# Searching crystals of space group Pmm2 for a target maximum zone-centre phonon frequency without LO shift

The aim here is to find, among 11 crystals of space group Pmm2, one with a maximum zone-centre phonon frequency without LO shift of 727.54 cm⁻¹ to within 30.00 cm⁻¹. Each candidate gets its own SevenNet-l3i5 calculation in SevenNet 0.13.0, one after the other. The mean atomic mass is already known for every candidate and is listed below.

```
candidate   mean atomic mass (u)
LiAlSn2O6                  36.73
Zr2HfVN4                   58.49
MnCoNiPt                   91.91
Al4NiPt2Ir                 93.63
Ag3Pt3SnSb                143.66
LiZr2AlO6                  31.24
Cd4Te3S                   108.06
InCdAg2                   110.74
ReW3O12                    58.11
TiGe2SnO6                  40.78
CuAg2Sb                   100.26
```

For crystals of space group Pmm2, past results suggest that a lower maximum zone-centre phonon frequency without LO shift usually comes with a higher mean atomic mass. We pick candidates with that in mind.

The first candidate is Cd4Te3S, and it gives 229.46 cm⁻¹. Too low. Going to a lower mean atomic mass, we tried ReW3O12 (58.11 u) and got 943.04 cm⁻¹. The value is too high, so we went for MnCoNiPt, which has a higher mean atomic mass of 91.91 u. It gives 273.11 cm⁻¹. A linear estimate from the last two results points to a mean atomic mass near 68.98 u. The nearest remaining candidate is Zr2HfVN4 (58.49 u), which gives 528.75 cm⁻¹. After four runs, we have not found the crystal we were looking for. The results and the search rule point to a mean atomic mass between 58.11 u and 58.49 u, aiming at 727.54 cm⁻¹, yet no candidate left to try has a value there. Of everything computed, Zr2HfVN4 came closest with 528.75 cm⁻¹.